At which strain along [001] under uniaxial stress does the volume per atom of LuScTa2O8 (P2) come to 12.419 Å³, within 0.010 Å³? The search answers this with PBE calculations in VASP 6.6.1. Calculations are available only at -1.5, 0, +1.5 and +3 %.

At -1.5 %, the first run gives 12.348 Å³. A result that is too low calls for a change of setting. The change is chosen because stretching a crystal usually gives it more volume. +1.5 % is taken next. It yields 12.489 Å³. A linear estimate gives about 0.0 %. The run is made at 0 %, as close as the settings allow. The result is 12.418 Å³. The tolerance is met. The search took three runs in total.